# CuAu3Sn4 (P2/m): adjusting strain along [001] under uniaxial stress to reach a required density

We seek the strain along [001] under uniaxial stress for which the calculated density of CuAu3Sn4 (P2/m) equals 10.689 g/cm³ within 0.006 g/cm³. All runs use r2SCAN in VASP. Only the settings -3, -2, -1 and 0 % can be computed.

We begin at 0 %, which yields 10.678 g/cm³. The current value is too low, and stretching a crystal usually lowers its density. Accordingly, -1 % is chosen next. It gives 10.707 g/cm³. The search ends without a match. Between the neighbouring settings -1 % and 0 % the result passes the target of 10.689 g/cm³, yet both results lie outside the tolerance. 0 % comes closest, at 10.678 g/cm³. Linear interpolation puts the target at about -0.4 %.